**Adjusting pressure to reach a chosen lattice parameter a in PbS (Cmcm)**

At which pressure does the lattice parameter a of PbS (Cmcm) come to 4.0326 Å, within 0.0090 Å? Calculations with rev-vdW-DF2, run in VASP, are used to settle this. No runs can be made between the listed settings, which are 0, 2, 4, 6 and 8 GPa.

Starting at 0 GPa, the workflow obtains 4.1373 Å. It is known that pressure usually shortens the lattice parameters. With the value so far too high, the workflow continues on the side this indicates and calculates 2 GPa, which yields 4.0772 Å. From the last two points, a linear estimate places the target at roughly 3.5 GPa. The run at 4 GPa, the closest setting on offer, returns 4.0289 Å. Since the result falls inside the tolerance, the search is complete after three runs.